# Which strain along [010] under uniaxial stress gives the target mean nearest-neighbour distance in AgAu2Sn (Pmm2)

At which strain along [010] under uniaxial stress does the mean nearest-neighbour distance of AgAu2Sn (Pmm2) reach 2.9563 Å, to within 0.0010 Å? Calculations with PET-OMat-S in UPET 0.3.1 answer this. No setting other than 0, +1.2, +2.4 and +3.6 % can be run.

First run at 0 %: the result is 2.9593 Å. The first run used the setting at one end of the range, and its value was too high. Only settings on one side remain, so +1.2 % is next. It gives 2.9535 Å. No setting meets the tolerance. The target of 2.9563 Å lies between the results for 0 % and +1.2 %, which are neighbouring settings, but neither is close enough. The nearer is +1.2 %, at 2.9535 Å. A straight line between the two results reaches 2.9563 Å at about +0.6 %.